We look for the share of Cd replaced by Hg at which Zn2Cd3Te5 (Imm2) has a volume per atom of 33.949 Å³, within 0.007 Å³, and run MACE-MPA-0 calculations in MACE to find it. For this question, the data set offers runs at 0, 33.3, 66.7 and 100 % and nowhere else.

At 66.7 %, the first calculation yields 33.895 Å³. That is too low, and one run does not show which way to go, so a second run follows at 33.3 %. It gives 33.865 Å³. We reverse the direction and run at 100 %, which returns 33.951 Å³. The target, 33.949 Å³, is reached within the tolerance, and the search stops. Interpolating the results, we estimate that exactly 33.949 Å³ occurs at about 98.8 %.